Which pressure gives OsAsP (Pmn2_1) a lattice parameter a of 2.981 Å, allowing 0.003 Å? The answer comes from calculations with PBE, run in VASP. Runs can only be done at 0, 2, 4, 6 and 8 GPa. Nothing in between is available.

Starting at 0 GPa, the calculation returns 2.997 Å. The value so far is too high. Since pressure usually shortens the lattice parameters, the next run moves to 2 GPa, which gives 2.983 Å. That is close enough to the target of 2.981 Å, so the search stops here after two runs.